# Finding the pressure at which TiPbSO2 (Amm2) reaches a wanted band gap

At which pressure does the band gap of TiPbSO2 (Amm2) reach 1.41 eV, within 0.04 eV? We answer this with HSE03 calculations in VASP 6.6.1. All structures had been relaxed with PBE before these calculations. Runs can be performed at 0, 4, 8 and 12 GPa, but not at any intermediate setting.

At 0 GPa, the first result is 1.92 eV. The first run used an end setting of the range and gave a value that is too high, so only settings on one side remain. We therefore continue with 8 GPa, which gives 1.43 eV. This matches the target of 1.41 eV within the tolerance, so the search ends.